Searching crystals that contain oxygen for a target Fermi velocity

Question: which of 10 crystals that contain oxygen reaches a Fermi velocity of 6.980 ×10⁵ m/s, within 0.200 ×10⁵ m/s? I answer it one calculation at a time, with WC in GPAW. The geometries come from an earlier PBEsol relaxation.

I already have the mean atomic mass for each candidate. It is listed here:

\begin{tabular}{lrr}
\hline
candidate & structure & mean atomic mass (u) \\
\hline
NaInO & P4/mmm & 51 \\
LaScCO & R3m & 53 \\
TiSnO & P3m1 & 61 \\
LiNiO2 & R-3m & 24 \\
InAuO & P4/mmm & 109 \\
VAuSeO & Pmm2 & 86 \\
CoPdSeO & R3m & 65 \\
VAgSeO & Pmm2 & 63 \\
InHgO2 & R-3m & 87 \\
InHgO & P4/mmm & 110 \\
\hline
\end{tabular}

Previous results for crystals that contain oxygen link mean atomic mass and Fermi velocity. Those with a higher mean atomic mass mostly have a higher Fermi velocity, and I choose on that basis. I start with TiSnO. Its Fermi velocity comes out at 4.015 ×10⁵ m/s. Too low a result was obtained, and the next candidate, InAuO, was picked for its higher mean atomic mass of 109 u. Its result is 6.141 ×10⁵ m/s. That is below the target. Next is InHgO, with a higher mean atomic mass of 110 u. Result: 7.055 ×10⁵ m/s. This crystal meets the target. Done after three runs.